### Finding the share of Te replaced by Se that gives Bi2Sb4Te9 (single layer) the wanted mean nearest-neighbour distance

At which share of Te replaced by Se does the mean nearest-neighbour distance of Bi2Sb4Te9 (single layer) reach 2.84 Å, within 0.01 Å? To answer this, we ran PET-OMAD-S calculations in UPET. The available runs cover 0, 33.3, 44.4, 88.9 and 100 %, and nothing in between or beyond.

The search begins at 44.4 %, with a result of 2.89 Å. Too high so far. To see which way the value moves, we add a run at 0 %, which gives 3.02 Å.

Wrong direction. A run on the other side, at 100 %, comes out at 2.82 Å. A linear estimate from the last two runs points to about 90 %. We use 88.9 %, the closest setting available, and get 2.84 Å. That counts as a match for the target, and the search ends here after four runs.